Which of 10 crystals of three elements has a density of 11.4 g/cm³, within 0.2 g/cm³? We calculate the density for one candidate at a time, using MACE-MPA-0 in MACE 0.3.16.

We start from what is known. The following table lists the mean atomic mass of each candidate.

```
candidate              mean atomic mass (u)
Al3Ni2Cu (Pm)                            44
HfCrC (Pnma)                             81
GaInP2 (P-4m2)                           62
Ni3PdSi8 (Cmmm)                          42
Ti2AlRu (P4/mmm)                         56
TaNbN2 (P4/mmm)                          75
TiV4Si3 (I4/mcm)                         42
HfNbO4 (C2/m)                            56
ScAgS2 (R3m)                             54
LiAlGe (half-Heusler)                    36
```

For crystals of three elements, earlier results suggest a pattern. Where the mean atomic mass is higher, the density is mostly higher as well. We let this guide the search. We start the search with TiV4Si3 and obtain 5.2 g/cm³. We are below the target, so the next crystal should have a higher mean atomic mass. TaNbN2 fits, with 75 u, and gives 11.3 g/cm³. The result lies within the tolerance, so we have found the crystal we wanted after two runs.